Locating a crystal of specified density of states near the Fermi level among crystals of space group P3m1

Among 12 crystals of space group P3m1, one is sought whose density of states near the Fermi level lies within 0.020 states/eV per atom of 0.278 states/eV per atom. The density of states near the Fermi level is obtained candidate by candidate from rVV10 calculations in VASP.

The volume per atom of each candidate is known from earlier calculations and is listed below.

| candidate | volume per atom (Å³) |
|---|---|
| PtMoTe2S2 | 22.6 |
| TaMoTe2S2 | 23.1 |
| MoSnSe3S | 23.2 |
| MgGe2SnO5 | 15.0 |
| Ti2MnSe2S4 | 20.1 |
| Si3Ge2PbC2 | 17.2 |
| AlGaSbN | 19.8 |
| ZrWTe2Se2 | 26.4 |
| Ga2PN | 16.4 |
| WSnS4 | 21.2 |
| ReMoTe2S2 | 21.9 |
| TiMoSe2S2 | 20.5 |

Earlier results for crystals of space group P3m1 show that those with a larger volume per atom mostly have a higher density of states near the Fermi level. This guides the choice of candidate.

Starting with Ga2PN, one obtains 0.086 states/eV per atom. The value lies below the target, so Ti2MnSe2S4, whose volume per atom of 20.1 Å³ is larger, is calculated next, giving 0.235 states/eV per atom. A linear estimate from the last two results places the target near a volume per atom of 21.2 Å³. The closest remaining candidate is WSnS4, at 21.2 Å³, which yields 0.262 states/eV per atom. With the target of 0.278 states/eV per atom met within the tolerance, the search ends here, after three runs, with this crystal.